# Finding a crystal with a target density of states near the Fermi level among crystals of space group P2_1/m

Among 9 crystals of space group P2_1/m, I look for a density of states near the Fermi level of 0.17 states/eV per atom within 0.01 states/eV per atom. Each candidate is calculated in turn with PBEsol in SIESTA 5.4.2.

The volume per atom of each candidate is known from earlier calculations and is listed in the table below.

```
candidate	volume per atom (Å³)
TiTaSi2	14.77
CuAg2Sn	16.96
CuAg	14.18
NiRuSiGe	13.36
Ag2PdSn	17.42
HfTiSi2	15.72
Ni2Pt	12.15
MoGeS3	18.15
TiMoS3	16.19
```

Earlier results for crystals of space group P2_1/m show that those with a larger volume per atom mostly have a lower density of states near the Fermi level. I use this trend to guide the choice of the next candidate.

The first candidate is Ag2PdSn, for which I obtain 0.35 states/eV per atom. Since the value is too high, the next candidate should have a larger volume per atom. I take MoGeS3 (18.15 Å³), which yields 0.17 states/eV per atom. This crystal is the one sought, as its value is close enough to 0.17 states/eV per atom to meet the tolerance.